Goal: a mean nearest-neighbour distance of 2.866 Å for RbYS2 (R-3m), within 0.001 Å, by tuning the shear strain between [11-20] and [0001]. Calculations: PET-OMAD-S in UPET. For this, I am restricted to runs at 0, +1.2, +2.4 and +3.6 %.

Run 1 at +2.4 %: 2.857 Å.

That falls short of the target. I needed a second point to see the direction and took +1.2 %: 2.866 Å.

This is within tolerance, so the search ends after two runs.